**Identification of a crystal of prescribed ionisation energy among films with (110) faces**

An ionisation energy of 4.95 eV, to within 0.10 eV, is sought among 12 films with (110) faces. One candidate at a time is calculated with PBE in CP2K. The geometries used here had been relaxed with PBEsol. Values of the band gap are available for all candidates from earlier calculations. They are set out in the following table.

```
candidate       crystal structure                    film  band gap (eV)
YScInN3(110)                 I4mm                   7.0 Å          0.902
ZnS(110)              zinc blende                   5.7 Å          2.401
Zn2GeO4(110)                I-42d                   7.6 Å          2.261
HfSnS4(110)                  Imma                  10.3 Å          1.145
Sc2AlGaN4(110)             P4/mmm                   8.7 Å          0.487
GaAlP2(110)                 I-42d                   3.9 Å          2.070
SiGe(110)             zinc blende         7.9 Å, H-capped          1.368
PdPtS2(110)                  Pmm2                  12.1 Å          0.213
TiO2(110)                I4_1/amd                   6.7 Å          2.238
Ge(110)                      Ia-3         4.9 Å, H-capped          1.399
AlP(110)                        –  10 Å, P at the surface          1.024
Mg3ZnO4(110)               P4/mmm                   4.2 Å          2.331
```

In earlier results for films with (110) faces, the band gap and the ionisation energy mostly rise together: a larger band gap is accompanied by a higher ionisation energy. The choice of candidates follows this trend.

For SiGe(110), the first candidate, an ionisation energy of 4.66 eV is calculated. As the value lies below the target, GaAlP2(110) is selected, having a larger band gap of 2.070 eV. It gives 5.86 eV. By a straight line through the last two points, the target lies near a band gap of 1.538 eV. Ge(110), with 1.399 eV, comes closest and gives 4.89 eV. The target, 4.95 eV, is met by this crystal, which is therefore the one sought.